Aim of these runs: find the biaxial strain in the (110) plane at which the density of RuO2 (rutile) comes to 7.149 g/cm³ within 0.020 g/cm³. Method: MS1, program: VASP 6.6.1. I can only run the calculations at -1.5, 0, +1.5 and +3 %.

The first setting I try is 0 %. Result: 6.995 g/cm³. The last result is too low, and stretching a crystal usually lowers its density. I therefore chose -1.5 % as the next setting. Result: 7.157 g/cm³. That is within the tolerance, so I stop here after two runs. By interpolation between runs, I put the exact crossing of 7.149 g/cm³ at about -1.43 %.